Adjusting the share of W replaced by Mo to set the density of states near the Fermi level of HfWN2 (P-6m2)

Calculations with PBE in VASP 6.6.1 were made to find at which share of W replaced by Mo the density of states near the Fermi level of HfWN2 (P-6m2) would come to 0.38 states/eV per atom, with a tolerance of 0.01 states/eV per atom. Before these calculations, the structures had been relaxed with a different method, r2SCAN. Calculations could be performed at 0, 33.3, 66.7 and 100 %, and at these settings alone.

The value obtained in the first run, at 66.7 %, was 0.48 states/eV per atom.

The value was too high. Since one run alone did not indicate the direction, a second one followed at 33.3 %, giving 0.39 states/eV per atom. This lay within the tolerance of the target, and the search ended there after two runs.